### The linear thermal expansion coefficient at 300 K of crystals of space group P4/nmm that contain silver: a screening study

To identify which of 9 crystals of space group P4/nmm that contain silver has a linear thermal expansion coefficient at 300 K of 13.9 ×10⁻⁶/K, within 0.5 ×10⁻⁶/K, candidates are calculated singly with PET-OMAD-S in UPET. The Debye temperature of each candidate is known from earlier calculations and is listed below.

```
candidate	elastic Debye temperature (K)
TiAg	267.8
LaAgPb2	155.0
BaAgTeF	176.2
YAgSb2	245.4
CaAgTeF	238.0
ZrAg	285.3
HfAg	259.8
BaAgSF	261.1
SrAgTeF	214.7
```

In earlier results for crystals of space group P4/nmm that contain silver, the linear thermal expansion coefficient at 300 K is mostly smaller when the Debye temperature is higher. This relation is used to select the next candidate.

The search starts with YAgSb2, which gives 16.5 ×10⁻⁶/K. The result is too high. The next candidate, TiAg, has a higher Debye temperature (267.8 K) and gives 13.8 ×10⁻⁶/K. This matches the target within the tolerance, so this crystal is the one sought.